In this exercise, the mean nearest-neighbour distance of 13 crystals that contain copper is calculated candidate by candidate with PBEsol in VASP 6.6.1, until one is found at 2.55 Å within 0.02 Å.

Each candidate's mean atomic mass is known already, and the table below lists it.

| candidate | mean atomic mass (u) |
|---|---|
| CeCu2SiGe (I4mm) | 74 |
| Co2NiCuSn2 (Immm) | 80 |
| TaCu5RhMo (Cm) | 87 |
| Co3Cu5 (Im-3m) | 62 |
| Ta3Cu4 (I4/mmm) | 114 |
| ZnCu2SiSe2S2 (C2) | 55 |
| MnCuTeSe (Cm) | 81 |
| Cu2HgSiTe4 (Aem2) | 108 |
| InCuSn2O6 (R3) | 51 |
| NiCuRu2 (Pmmm) | 81 |
| TiNbCu (P4/nmm) | 68 |
| Li2CuBi (Heusler) | 72 |
| SrCu7O12 (Im-3) | 36 |

Among crystals that contain copper, a higher mean atomic mass has mostly gone together with a larger mean nearest-neighbour distance in earlier results. We use this tendency to choose among the candidates.

The first calculation, for InCuSn2O6, yields a mean nearest-neighbour distance of 2.04 Å. The result falls short of the target. We therefore turn to TaCu5RhMo, whose mean atomic mass is higher at 87 u, and obtain 2.55 Å. The result matches the target of 2.55 Å within the tolerance, so this is the crystal we were looking for.